### Looking through crystals that contain gallium for a given minimum direct gap

Using PBE+D3(BJ) in GPAW 26.7.0, we calculate the minimum direct gap of 10 crystals that contain gallium one at a time until one comes to 1.14 eV, within 0.04 eV.

Earlier calculations provide the volume per atom of every candidate. We collect them in the following table.

<table>
<tr><th>candidate</th><th>structure</th><th>volume per atom (Å³)</th></tr>
<tr><td>YGaSe3</td><td>P3m1</td><td>26.118</td></tr>
<tr><td>Ga3InSe4</td><td>Cm</td><td>25.714</td></tr>
<tr><td>Al2GaAs2P</td><td>Imm2</td><td>22.060</td></tr>
<tr><td>GaIn3S4</td><td>Cm</td><td>24.862</td></tr>
<tr><td>GaBP2</td><td>P3m1</td><td>15.816</td></tr>
<tr><td>Ga3InSeS3</td><td>P3m1</td><td>23.634</td></tr>
<tr><td>Al2GaAs3</td><td>P3m1</td><td>22.935</td></tr>
<tr><td>GaAlAs2</td><td>P-4m2</td><td>22.996</td></tr>
<tr><td>AlGaS3</td><td>Pmn2_1</td><td>22.232</td></tr>
<tr><td>AlGa4InAs6</td><td>Cm</td><td>23.900</td></tr>
</table>

Previous results for crystals that contain gallium point to a simple trend, in which those with a larger volume per atom mostly have a smaller minimum direct gap. The choice of candidates follows this trend.

Ga3InSe4 goes first, with a minimum direct gap of 0.58 eV.

Too low, so we move to a smaller volume per atom and try Al2GaAs2P (22.060 Å³). Its result is 1.73 eV.

From the last two results, a straight line reaches the target at a volume per atom of about 23.935 Å³. We take AlGa4InAs6 (23.900 Å³), the nearest remaining candidate, and get 0.48 eV.

A straight line through the last two results puts the target at a volume per atom of about 22.928 Å³. Of the candidates left, Al2GaAs3 comes nearest (22.935 Å³), and it gives 1.16 eV.

This crystal meets the target of 1.14 eV within the tolerance, which ends the search after four runs.